At which strain along [11-20] under uniaxial stress does the uniaxial stress of Al2In4Sb3As3 (P3m1) reach −0.8 GPa, within 0.1 GPa? We answer this with PBEsol calculations in VASP. The accessible settings are restricted to -1.6, -0.8, +0.8 and +1.6 %.

A first calculation at −0.8 % yields −0.5 GPa. The current value is too high, and more stretching needs more tensile stress. The search therefore moves to −1.6 %, with −1.0 GPa. The search ends without a match. The target of −0.8 GPa falls between the results for −1.6 % and −0.8 %, adjacent settings, yet neither is within tolerance. The nearest is −1.6 % (−1.0 GPa). Interpolating linearly, the target would be reached at about −1.28 %.